# Finding the biaxial strain in the (10-10) plane at which SrTiO3 (R-3) reaches the wanted mean nearest-neighbour distance

The task is to find the biaxial strain in the (10-10) plane giving SrTiO3 (R-3) a mean nearest-neighbour distance of 2.0127 Å, to within 0.0006 Å. Runs are done with vdW-DF-cx in SIESTA. Only the settings -1.5, 0, +1.5 and +3 % are available for runs.

At 0 %, the first run gives 2.0081 Å. The value so far is too low. Since stretching a crystal usually moves its atoms apart, the next run used +3 %, which gave 2.0127 Å. This is close enough to the target, and the search ends after two runs.